Aim: among 9 crystals that contain strontium, find one with a formation energy of -3.326 eV/atom, within 0.100 eV/atom. Candidates are calculated one by one with MACE-MPA-0 in MACE 0.3.16.

From earlier calculations, the candidates have the following values of volume per atom.

\begin{tabular}{lrr}
\hline
candidate & structure & volume per atom (Å³) \\
\hline
SrHfO3 & P4/mbm & 14.0 \\
SrCaO2 & P4/mmm & 15.9 \\
SrLaZr2O6 & I-42m & 14.3 \\
BaSrI2O & Ima2 & 35.2 \\
Sr3SiSe & P3m1 & 35.3 \\
SrCaZrHfO6 & I-4 & 13.8 \\
Sr2MgPd2 & C2/c & 26.4 \\
BaSrTi2O6 & Pm & 12.9 \\
Sr2Ga2HgO6 & R-3m & 17.2 \\
\hline
\end{tabular}

For crystals that contain strontium, earlier results link a larger volume per atom with a higher formation energy in most cases. That trend steers the choice of candidate. The first candidate is Sr2MgPd2, with a formation energy of -0.600 eV/atom. Above the target, so the search moves to a smaller volume per atom. BaSrTi2O6, with 12.9 Å³, gives -3.263 eV/atom. That settles it: BaSrTi2O6, with -3.263 eV/atom, meets the target.